To find out at which biaxial strain in the (001) plane the band gap of AlInCdO4 (Imma) equals 1.231 eV within 0.010 eV, a series of PBE runs was made in VASP 6.6.1. Keep in mind that results exist only at 0, +1.5, +3 and +4.5 %.

A first calculation at 0 % comes out at 1.420 eV.

An extreme setting was tried first. The value there is too high. Only one direction is left open. Setting +3 % is run next. It yields 1.234 eV. That counts as a match for the target, and the search ends here after two runs.